Screening crystals of four elements by band gap

There are 9 crystals of four elements to choose from. We want one whose band gap is 0.658 eV, within 0.070 eV, and we calculate one candidate at a time with WC in GPAW.

Before we begin, it helps to see what is known. Earlier calculations give the following mean nearest-neighbour distances for the candidates.

```
candidate,structure,mean nearest-neighbour distance (Å)
Zn4TeSe2S,Pm,2.40
ZrCo6Si2Ge4,P-6m2,2.41
Sc2GeTe2Se2,I-4m2,2.75
Mg2Zn2SeS3,Amm2,2.38
Be3HgSe2S2,P3m1,2.18
MgAlGaO4,Imma,1.95
NaGa2TlTe4,I422,2.84
BaTaNO2,P4mm,2.13
Al2GaInP4,Amm2,2.39
```

For crystals of four elements, earlier results suggest a pattern. Where the mean nearest-neighbour distance is larger, the band gap is mostly smaller. We let this guide the search.

First in line is Al2GaInP4. The calculated band gap is 1.297 eV. The value is above the target. We therefore choose ZrCo6Si2Ge4, which has a larger mean nearest-neighbour distance of 2.41 Å, and obtain 0.000 eV. The value is below the target. We therefore choose Zn4TeSe2S, which has a smaller mean nearest-neighbour distance of 2.40 Å, and obtain 0.669 eV. This is within the tolerance of the target, so this crystal is the one we were looking for.